The study searches 13 crystals of three elements for one with an elastic constant C33 of 118 GPa, within 20 GPa. We compute the elastic constant C33 for one candidate after another, using PET-OMat-S in UPET 0.3.1.

The following table collects the mean nearest-neighbour distance of the candidates, taken from earlier calculations.

```
candidate          mean nearest-neighbour distance (Å)
NbGaNi2 (P4/mmm)                                 2.557
Ti2CuRu (P4mm)                                   2.595
La2Zn6Sn3 (P-62m)                                2.782
MnPtO3 (R3c)                                     2.066
Ru4AsP (P4mm)                                    2.313
TiMoC (I4_1md)                                   2.057
GdAgPb (P6_3/mmc)                                3.023
Ti4TaN5 (P-6m2)                                  2.161
Ag4Pt3Ir (P-6m2)                                 2.785
ZnGeN2 (R-3m)                                    2.102
CoNiRu (I4mm)                                    2.510
K5Cd2As3 (I4/mmm)                                3.216
YAlN2 (P-3m1)                                    2.243
```

The search draws on earlier results for crystals of three elements, in which the elastic constant C33 is mostly lower where the mean nearest-neighbour distance is larger.

1. The search starts with CoNiRu and yields 250 GPa.
2. Too high. The next candidate, La2Zn6Sn3, has a larger mean nearest-neighbour distance (2.782 Å) and yields 90 GPa.
3. The result falls short of the target. We therefore pick Ti2CuRu, whose mean nearest-neighbour distance is smaller at 2.595 Å, and obtain 209 GPa.

After three runs, the search ends without a match. The results so far and the search rule place the mean nearest-neighbour distance of the wanted crystal between 2.595 Å and 2.782 Å, yet none of the untried candidates falls in that range. The closest result belongs to La2Zn6Sn3, at 90 GPa.